**Finding the biaxial strain in the (111) plane that gives OsSi (P2_13) a chosen in-plane stress**

At which biaxial strain in the (111) plane does the in-plane stress of OsSi (P2_13) come to -10.2 GPa, within 1.0 GPa? This is answered with calculations using PBEsol in GPAW. At settings other than -2, -1, +1 and +2 %, no runs could be done.

The search begins at -1 %, and the result there is -5.1 GPa. Up to this point the value was too high. It is known that more stretching needs more tensile stress, so the search moved to -2 % and obtained -10.6 GPa. The difference from the target is within the tolerance, and the search was complete after two runs.